# Controlling the mean nearest-neighbour distance of TiC (rock salt) with the share of C replaced by N

For TiC (rock salt), we look for the share of C replaced by N that brings the mean nearest-neighbour distance to 2.1333 Å, allowing a tolerance of 0.0020 Å. Each run is a PET-OMAD-S calculation in UPET. We are restricted here to a fixed set of settings, namely 0, 25, 50, 75 and 100 %.

Our starting point is 100 %. There the result is 2.1014 Å. Since the first run sat at an extreme setting and gave too low a value, only one direction is left to search. The next run used 50 %. It gave 2.1212 Å. If we draw a straight line through the last two results, it meets the target near 19 %. We therefore run at 25 %, the closest available setting, and obtain 2.1338 Å. This value is close enough to the target, so the search is finished.

The table below lists all the runs described above, in the order in which they were carried out.

| share replaced (%) | mean nearest-neighbour distance (Å) |
|---|---|
| 100 | 2.1014 |
| 50 | 2.1212 |
| 25 | 2.1338 |